# Matching a target maximum zone-centre phonon frequency without LO shift within crystals that contain antimony

The question is which of 10 crystals that contain antimony reaches a maximum zone-centre phonon frequency without LO shift of 150 cm⁻¹, within 8 cm⁻¹. Each candidate is calculated in turn, with PBE in the unnamed code.

The candidates and their mean nearest-neighbour distance, as known from earlier calculations, are as follows.

```
candidate   structure  mean nearest-neighbour distance (Å)
TiAl2GaSb4      P-4m2                                2.702
Al2GaSb2As       Imm2                                2.560
La2InNiSb4      P-4m2                                3.045
In3Sb2As         Imm2                                2.749
GaIn3Sb4           Cm                                2.786
GaInSb2          P3m1                                2.744
SrCd2Sb2        P-3m1                                3.015
GeBiSbTe4       I-4m2                                3.050
MnSb        NiAs type                                2.749
Li2NbSbO6         R-3                                1.986
```

Earlier data on crystals that contain antimony: mean nearest-neighbour distance and maximum zone-centre phonon frequency without LO shift mostly move in opposite directions. So a larger mean nearest-neighbour distance points to a lower maximum zone-centre phonon frequency without LO shift. This guides the selection.

Al2GaSb2As is calculated first. The maximum zone-centre phonon frequency without LO shift is 334 cm⁻¹.

The last result is too high, so the search moves to a larger mean nearest-neighbour distance. GaIn3Sb4 (2.786 Å) gives 185 cm⁻¹.

Too high. So the next candidate has a larger mean nearest-neighbour distance. This is SrCd2Sb2, at 3.015 Å. Result: 129 cm⁻¹.

Search ended. Based on the results so far and the search rule, the wanted crystal should have a mean nearest-neighbour distance between 2.786 Å and 3.015 Å. No untried candidate lies in this range. The closest result was that of SrCd2Sb2, with 129 cm⁻¹.